The pressure at which the lattice parameter b of Nb2AsNO (P2/m) reaches 2.862 Å, within 0.001 Å, is sought. It is determined by calculations with PBEsol in VASP. Runs are limited to the following settings: 0, 2, 4 and 6 GPa.

A first calculation is made at 4 GPa, with the result 2.858 Å.

So far the value is too low. It is known that pressure usually shortens the lattice parameters, and the search is therefore moved to 2 GPa, where 2.862 Å results. The target of 2.862 Å is thus reached within the tolerance, and the search ends here.